Selecting from crystals that contain calcium by Debye temperature

Among 9 crystals that contain calcium, one with a Debye temperature of 322.92 K (tolerance 7.00 K) is sought. The Debye temperature is calculated candidate by candidate using PET-OMAD-S in UPET 0.3.1.

Each candidate's mean nearest-neighbour distance is already known from earlier work and is given in the table below.

| candidate | mean nearest-neighbour distance (Å) |
|---|---|
| Ca3CdF8 (Pm-3m) | 2.34 |
| SrCa3F8 (Pm-3m) | 2.37 |
| CaGaGeH (P3m1) | 2.08 |
| Ca3Ga3Ge2SnH3 (R3) | 2.10 |
| Ca2PI (R-3m) | 2.95 |
| Sr5CaBi2N2 (I4/mmm) | 2.75 |
| SrCa3Te4 (Pm-3m) | 3.19 |
| CaBe2As2 (P-3m1) | 2.43 |
| SrCa3Br2N2 (Pm) | 2.60 |

In earlier results for crystals that contain calcium, those with a larger mean nearest-neighbour distance have mostly had a lower Debye temperature. This trend, which holds for crystals that contain calcium, is used to guide the choice. The first candidate is CaGaGeH, with a Debye temperature of 350.66 K. Too high, so Ca3Ga3Ge2SnH3 is chosen next for its larger mean nearest-neighbour distance of 2.10 Å. Its result is 325.63 K. This is the crystal that matches 322.92 K, so the search finishes here.